A crystal of specified formation energy from crystals of space group P4/mmm that contain ruthenium

The 10 crystals of space group P4/mmm that contain ruthenium are searched for a formation energy of −0.4461 eV/atom, within 0.0800 eV/atom, by calculating one candidate at a time with PBEsol in VASP.

Earlier calculations provide the volume per atom of every candidate, listed below.

```
candidate   volume per atom (Å³)
Sr2ZrRuO6                 12.930
CoRuSi2                   11.420
Ta3GaRu2                  15.865
Sc2AlRuO6                 10.383
KScRu2O6                  11.333
Ga2Ru                     16.569
NiRuSi2                   11.664
La2NiRuO6                 11.569
Ti4Co4NiRu                12.380
Co2PtRuSi8                13.832
```

Among crystals of space group P4/mmm that contain ruthenium, those with a larger volume per atom have mostly had a higher formation energy in earlier results, and the choice of candidates follows this.

Starting with CoRuSi2 gives −0.6018 eV/atom.

This is too low, so a crystal with a larger volume per atom comes next: NiRuSi2, with 11.664 Å³. It gives −0.5431 eV/atom.

The result is too low, so Ti4Co4NiRu follows, with a larger volume per atom of 12.380 Å³. It yields −0.3913 eV/atom.

The result is within the tolerance, and this crystal is the one sought.